We want the strain along [001] under uniaxial stress at which Ba2HfTaO6 (P4/mmm) has a density of 8.78 g/cm³, give or take 0.01 g/cm³. The runs below use PET-MAD-S 1.6 in UPET. You can't pick an arbitrary value here. Runs are possible only at -3.6, -2.4, -1.2 and 0 %.

I started at −2.4 %, which gives 8.71 g/cm³.

At this point the result is too low. The physics helps here: stretching a crystal usually lowers its density. So −3.6 % is the sensible next step, and it returns 8.78 g/cm³. The run at −3.6 % gives 8.78 g/cm³, which meets the target of 8.78 g/cm³. In all, that was two runs.